Search over strain along [1-100] under uniaxial stress for BN (P6_3/mmc). Goal: band gap 3.41 eV ± 0.01 eV. Each run uses LDA in SIESTA 5.4.2. All crystal structures come from a prior relaxation with rVV10. The available settings are limited to -1.5, -0.75, 0, +0.75 and +1.5 %.

The search begins at 0 %, with a result of 3.39 eV. Too low. With one run the direction is unknown, so a second run is made at -1.5 %: 3.43 eV.

A straight line through the last two runs reaches the target at about -0.75 %. The nearest available setting, -0.75 %, gives 3.41 eV. The target was 3.41 eV. This result is within tolerance, and the search stops here.